Our question concerns SiO2 (Fd-3m): which biaxial strain in the (110) plane yields a mean nearest-neighbour distance of 1.598 Å within 0.001 Å? We proceed by running PET-OMAD-S+D3(BJ) calculations in UPET. Calculations are available only at -2, -1, 0, +1 and +2 %, so the answer has to be one of these settings.

The search opens with a run at 0 %, which gives 1.607 Å. At present the result is too high. We know that stretching a crystal usually moves its atoms apart, and this points towards -2 %. That setting gives 1.594 Å.

The linear estimate from the last two runs is about -1.4 %. The nearest setting we can use is -1 %, giving 1.600 Å. So the search ends without a match. Between -2 % and -1 % the result passes through 1.598 Å, but neither setting lands within the tolerance. The nearer is -1 % (1.600 Å). Interpolating linearly, the target would be met at about -1.3 %.